Objective: one of 12 crystals that contain scandium with an effective electron mass of 1.106 mₑ, to within 0.030 mₑ. Method: LDA in VASP, one candidate per run. The minimum direct gap of the candidates, known from previous calculations, is listed below.

```
candidate,structure,minimum direct gap (eV)
ScAl2BiO6,P4/mmm,2.7
ScAlGaInO6,R3,3.3
Sc5GaN6,P-62m,0.6
YScGaN3,P3m1,1.6
Sc3InO6,Cm,3.7
Sc4GaCuO8,F-43m,0.4
YScInN3,Imm2,1.4
LuScAl2O6,P-3m1,4.4
Mg2ScTaO6,Fm-3m,1.1
ScNbCo2Bi2,R3m,1.1
ScInCdO4,R3m,1.3
YScO3,R3c,4.5
```

The selection is guided by earlier results for crystals that contain scandium: in these, minimum direct gap and effective electron mass mostly increase together. The first candidate, LuScAl2O6, gives an effective electron mass of 0.430 mₑ. The result is too low. Next is a crystal with a larger minimum direct gap: YScO3, with 4.5 eV. It gives 1.097 mₑ. With this result, the crystal matching the target of 1.106 mₑ is found.